### Crystals that contain selenium: screening by bulk modulus

The aim is to find, among 12 crystals that contain selenium, one with a bulk modulus of 56.5 GPa (tolerance 2.0 GPa). Candidates are calculated one by one using PET-OMat-S+D3(BJ) in UPET. The table below lists the volume per atom of each candidate, taken from earlier calculations.

| candidate | structure | volume per atom (Å³) |
|---|---|---|
| Zn2SeS | P-4m2 | 21.019 |
| PtSnSe2S2 | C2/m | 22.268 |
| In4Se3S | Cm | 28.513 |
| ZnSnSe2 | R3m | 26.856 |
| MgCdSe2 | R3m | 27.272 |
| Bi4Sb2Te3Se4S2 | P-1 | 28.789 |
| Bi4TeSeS4 | Cm | 27.445 |
| Zn3TeSe2 | I-4m2 | 24.468 |
| FeSe2 | Pnnm | 16.047 |
| Zn3CdTe2Se2 | P3m1 | 26.907 |
| Ga8Te2Se3S3 | Cm | 24.813 |
| Hg4TeSe3 | P-43m | 30.918 |

For crystals that contain selenium, earlier results link a larger volume per atom to a lower bulk modulus in most cases, so candidates were chosen with this in mind. The search begins with Zn3CdTe2Se2, whose bulk modulus comes out at 50.1 GPa. As the result falls short of the target, the next candidate has a smaller volume per atom. ZnSnSe2 (26.856 Å³) yields 27.6 GPa. Against expectation, ZnSnSe2 took the result away from the target. Clearly more than volume per atom is involved. The search proceeds with the remaining candidates. With the result too low, the next choice is Zn3TeSe2, which has a smaller volume per atom (24.468 Å³). The calculation gives 57.1 GPa. This crystal meets the target within the tolerance, and the search finished after three runs.